Screening single layers for a target effective hole mass

The task was to identify which of 11 single layers has an effective hole mass of 0.27 mₑ within 0.03 mₑ. The effective hole mass was computed successively for individual candidates with PBE+D3(BJ) in VASP 6.6.1.

For each candidate, the band gap is already available from earlier calculations and is given in the table below.

```
candidate,band gap (eV)
SbAsI6,2.05
Sc2BiSbTe2Se4,1.33
WMoO4,1.16
GaB3AsN3,0.38
WMoSe3S,1.53
HfSn2S6,1.02
ZrSn2S6,0.97
SI2O6,2.13
Ga2Sb4Te3Se6,0.68
Ta2BiPS4O4,2.36
TiSn2S6,0.58
```

For single layers, earlier results indicate that the effective hole mass is mostly larger where the band gap is larger. The search made use of this relation.

The search started with SI2O6, whose effective hole mass comes out as 0.82 mₑ.

With the value above the target, the search moved to WMoSe3S, a crystal with a smaller band gap (1.53 eV), which gives 0.54 mₑ.

Linear estimation from the two most recent results points to a band gap of about 0.95 eV. Among the remaining crystals, ZrSn2S6, with 0.97 eV, is closest and gave 0.35 mₑ.

A straight line through the two most recent results meets the target at a band gap near 0.73 eV. The nearest remaining candidate, Ga2Sb4Te3Se6 with 0.68 eV, gives 0.53 mₑ.

Contrary to the rule of thumb, the result for Ga2Sb4Te3Se6 moved away from the target, indicating that the band gap is not the only factor. As the result exceeds the target, we turned to a crystal with a smaller band gap, namely GaB3AsN3 (0.38 eV), which yields 0.26 mₑ.

With the tolerance met, this crystal is identified as the one sought.